Among 12 crystals that contain zinc, one with a minimum direct gap of 0.6 eV, within 0.1 eV, is sought. The minimum direct gap is obtained with LDA in Quantum ESPRESSO 7.5, one candidate per run. The table lists the formation energy of each candidate, taken from earlier calculations.

```
candidate         formation energy (eV/atom)
Sc2TiZnO6 (R3)                       -3.3286
MgZn5O6 (P3m1)                       -1.8964
ZnSiO3 (R-3)                         -2.5507
ZnAl2Se4 (I-4)                       -0.8009
ZnSe (P4/nmm)                        -0.4813
MgZnSe2 (R3m)                        -0.9254
ZnIn2O4 (spinel)                     -1.8251
MgZnF4 (Cmmm)                        -3.1284
CaZnSeS (P3m1)                       -1.2313
MgZnSe2 (P3m1)                       -0.9268
Zn2HgS3 (P3m1)                       -0.6442
Mg3ZnO4 (P3m1)                       -2.6123
```

The candidates are crystals that contain zinc. For such crystals that contain zinc, earlier results link a higher formation energy with a smaller minimum direct gap in most cases. The choice relies on this link.

The first candidate is ZnIn2O4, with a minimum direct gap of 1.4 eV.

The result is too high, so the next candidate has a higher formation energy: CaZnSeS, at -1.2313 eV/atom. It gives 1.8 eV.

The result for CaZnSeS moved away from the target, against the rule of thumb, so formation energy alone does not decide the outcome. The search continues. Since the value is above the target, a crystal with a higher formation energy is chosen next. This is Zn2HgS3 (-0.6442 eV/atom), which gives 0.6 eV.

The result matches the target of 0.6 eV within the tolerance, so this crystal is the one sought.